Which of 13 crystals with the half-Heusler structure that contain bismuth comes to a minimum optical phonon frequency of 143.8 cm⁻¹, within 3.0 cm⁻¹, is found by calculating the candidates one after another with PET-OMat-S in UPET.

For each of the candidates, the bulk modulus is known from previous calculations:

| candidate | bulk modulus (GPa) |
|---|---|
| CaCuBi | 50.9 |
| YPdBi | 72.9 |
| LaPtBi | 78.0 |
| LuPtBi | 94.9 |
| TiCoBi | 124.9 |
| LiCeBi | 46.8 |
| HfCoBi | 119.1 |
| YPtBi | 79.3 |
| DyPtBi | 85.9 |
| YNiBi | 81.5 |
| NbFeBi | 163.6 |
| VFeBi | 144.1 |
| CeCuBi | 62.9 |

For crystals with the half-Heusler structure that contain bismuth, earlier results suggest a useful rule: where the bulk modulus is higher, the minimum optical phonon frequency is mostly higher too. This helps decide which candidate to try.

We start with LiCeBi. Its minimum optical phonon frequency is 106.8 cm⁻¹.

The last result lies below the target, which calls for a higher bulk modulus. The candidate DyPtBi, at 85.9 GPa, yields 109.8 cm⁻¹.

Too low, so we move to a higher bulk modulus. The choice is HfCoBi, whose bulk modulus is 119.1 GPa, and its result is 143.7 cm⁻¹.

The value now falls within the accepted range around the target, so this is the crystal the search was after.